Volume per atom needed to reach a target pressure in Si (diamond)

Using revPBE in VASP, we determine at which volume per atom the pressure of Si (diamond) comes to 3.1 GPa, within 0.3 GPa. The runs were limited to 19.358, 19.704, 19.912, 20.165, 20.741, 21.375, 21.571, 22.4 and 23.23 Å³, and any answer has to be chosen from among these settings.

We begin at 20.741 Å³, where the calculation gives −0.2 GPa. The value so far is too low. Since a smaller volume means a higher pressure, the next setting to try is 19.912 Å³, which gives 3.6 GPa. Since the target falls between the values at 19.912 Å³ and 20.741 Å³, we try 20.165 Å³, which lies between them, and obtain 2.3 GPa. The target of 3.1 GPa lies between the results for 19.912 Å³ and 20.165 Å³, which are neighbouring settings, but neither result is within the tolerance. The closer of the two is 19.912 Å³, at 3.6 GPa. A straight line between the two results reaches the target at about 20.01 Å³.